**Hunting through films with (100) faces for a target ionisation energy**

I had 11 films with (100) faces and wanted one with an ionisation energy of 8.2 eV, give or take 0.2 eV. Using HSE06@PBE in GPAW, I calculated the ionisation energy for one candidate after another. The structures themselves come from an earlier relaxation with r2SCAN.

Earlier calculations already give the band gap of each candidate, and I have collected them in the table below.

| candidate | crystal structure | film | band gap (eV) |
|---|---|---|---|
| Si2Ge(100) | Imm2 | 7.8 Å, H-capped | 1.89 |
| SiGe2(100) | C2/m | 5.9 Å, H-capped | 2.11 |
| BaH2(100) | Pnma | 6.6 Å | 3.64 |
| NaBF4(100) | Cmcm | 10.2 Å | 10.15 |
| CdBiS2Br(100) | C2/m | 6.6 Å | 1.78 |
| GeSiC2(100) | P-4m2 | 7.9 Å, H-capped | 3.05 |
| GeSnO4(100) | P-42_1m | 4.6 Å | 4.30 |
| Ga5As2P3(100) | C2 | 4.4 Å | 0.47 |
| ZrSeO(100) | P4/nmm | 7.3 Å | 2.20 |
| ZnO(100) | P4_2/mnm | 8.3 Å | 2.91 |
| Cs2PdI6(100) | I4/mmm | 8.9 Å | 1.65 |

To pick the next candidate, I leaned on a pattern seen in earlier results for films with (100) faces: where the band gap is larger, the ionisation energy is mostly higher as well.

The search opens with GeSiC2(100), whose ionisation energy turns out to be 5.3 eV. The value is too low, so the next candidate has a larger band gap: GeSnO4(100), at 4.30 eV, giving 9.7 eV. By a straight line through the last two points, the target should lie at a band gap near 3.87 eV. I chose BaH2(100) (3.64 eV) and got 5.4 eV. After three runs, the search ends without a match. Going by the results so far and the rule I used to steer the search, the crystal I was after should have a band gap between 3.64 eV and 4.30 eV. Yet none of the candidates I had not tried falls in that range. The closest I came was GeSnO4(100), at 9.7 eV.